This search looks for the pressure at which the mean nearest-neighbour distance of ZrHf2O6 (I4/mmm) hits 2.166 Å to within 0.001 Å, using PBEsol as implemented in VASP 6.6.1. Only 0, 4, 8 and 12 GPa are available as settings for a run.

A first calculation at 0 GPa yields 2.177 Å.
The value so far is too high. Since pressure usually brings the atoms closer together, the next setting to try is 4 GPa, which gives 2.167 Å.
That meets the target of 2.166 Å within the tolerance, so no further runs are needed.